At which strain along [11-20] under uniaxial stress does the transverse strain of Ga3InSe4 (P3m1) come to 0.3 %, within 0.1 %? Calculations with revPBE+D3(BJ) in SIESTA 5.4.2 answer this. Only the settings -2.4, -1.2, +1.2 and +2.4 % are available for this search.

The search begins at -2.4 %, which yields 0.6 %. So far the result is too high, and a crystal that is stretched in one direction usually shrinks across it. The next run therefore uses +1.2 % and yields -0.3 %. The last two runs, joined by a straight line, point to about -1.2 %. The search takes -1.2 %, the nearest available, and obtains 0.3 %. This lies within the tolerance, so the search stops here.